# Screening crystals that contain antimony for a target Debye temperature

Among 14 crystals that contain antimony, one with a Debye temperature of 258.05 K (tolerance 5.00 K) is sought. The Debye temperature is calculated candidate by candidate using PET-OMat-S in UPET 0.3.1. The table below gives the known mean atomic mass of every candidate.

\begin{tabular}{lrr}
\hline
candidate & structure & mean atomic mass (u) \\
\hline
CdFeCoSb2P6O24 & R3 & 29.7 \\
Al2SbAs & C222 & 62.7 \\
In4SbP3 & Cm & 84.2 \\
Al6SbAs5 & Cm & 54.9 \\
TaNbGe2BiSb & Imm2 & 125.0 \\
Mn2AlSb & P2\_1 & 64.7 \\
Al2In4Sb3As3 & P3m1 & 91.9 \\
AlSb & wurtzite & 74.4 \\
AlBSbAs & Pmm2 & 58.6 \\
Mg3SbAs & Cmme & 53.9 \\
Ga5InSb3P3 & Cm & 76.8 \\
Ga4SbAs3 & Amm2 & 78.2 \\
Ga5Sb2As2P & R3m & 77.3 \\
In4SbAsP2 & Cm & 89.7 \\
\hline
\end{tabular}

Earlier results for crystals that contain antimony show that those with a higher mean atomic mass mostly have a lower Debye temperature, which guides the choice of candidate.

1. Starting with Mn2AlSb, the result is 330.09 K.
2. Since this lies above the target, the next candidate is In4SbAsP2, with a higher mean atomic mass of 89.7 u. It gives 239.16 K.
3. A linear estimate from the last two results points to a mean atomic mass of roughly 84.5 u. The closest remaining candidate is In4SbP3, at 84.2 u, which gives 254.62 K.

The search ends with In4SbP3, whose value of 254.62 K meets the target of 258.05 K. In total, three runs were made.